We look for a crystal with a maximum zone-centre phonon frequency without LO shift of 352.1 cm⁻¹, give or take 10.0 cm⁻¹, among 13 crystals that contain ruthenium. Each candidate is calculated in turn with PET-OMat-S in UPET.

The candidates and their bulk modulus, as known from earlier calculations, are these:

```
candidate	structure	bulk modulus (GPa)
LaFeRu2O6	R3	169.3
CoRuSiGe	Pm	177.4
NiRhRu	P3m1	239.0
Al6Co3PtRu2	P4/mmm	178.0
Co4NiRuGe4	P4/mmm	163.6
NbAlRhRu	P4mm	205.5
Co2RhRu2	R3m	209.1
Co3Pd2RuSi3	Amm2	200.7
Ga2RhRu	P4/mmm	189.3
HfCoRuSi2	Cmme	186.3
Ta2Ni3Ru3	Pmmm	238.8
RuBiO3	R3c	144.4
Al4NiPtRu2	R-3m	186.5
```

In crystals that contain ruthenium, as earlier results show, the maximum zone-centre phonon frequency without LO shift mostly decreases as the bulk modulus becomes higher. This served as our guide in the search.

Our first candidate, Ta2Ni3Ru3, gives a maximum zone-centre phonon frequency without LO shift of 236.5 cm⁻¹. To bring the value up, we take Co2RhRu2, which has a lower bulk modulus (209.1 GPa). This gives 242.7 cm⁻¹. The result is below the target. We therefore pick HfCoRuSi2, whose bulk modulus is lower at 186.3 GPa, and obtain 498.6 cm⁻¹. A linear estimate from the last two results gives a bulk modulus of about 199.4 GPa. The closest remaining candidate is Co3Pd2RuSi3, at 200.7 GPa. It gives 404.6 cm⁻¹. A straight-line estimate through the latest two results gives a bulk modulus of about 208.7 GPa. Of the candidates not yet calculated, NbAlRhRu lies nearest, at 205.5 GPa, and yields 340.9 cm⁻¹. After five runs, the search ends without a match. The results so far and the rule that guided the search both point to a wanted crystal with a bulk modulus between 200.7 GPa and 205.5 GPa, but none of the candidates not yet tried falls in that range. The closest result was that of NbAlRhRu, at 340.9 cm⁻¹.